Finding the share of O replaced by Br that gives TaWO4 (Cmmm) a chosen distance to the site's neighbours

We ask at which share of O replaced by Br the distance to the site's neighbours of TaWO4 (Cmmm) reaches 2.6971 Å, within 0.0300 Å, and answer with r2SCAN calculations in the unnamed plane-wave code. The answer has to come from a fixed set of settings, because runs are possible only at 0, 3.12, 6.25 and 12.5 %.

Our first setting is 6.25 %. It gives 2.4909 Å. That is too low, and one run does not show which way to go, so we try 0 %. It gives 2.0342 Å.

The last step goes the wrong way, so we try 12.5 %, on the other side. It gives 2.6810 Å. The result matches 2.6971 Å within the tolerance, which ends the search.

The table below lists every run described above, in the order in which we made them.

```
share replaced (%),mean distance to neighbours (Å)
6.25,2.4909
0,2.0342
12.5,2.6810
```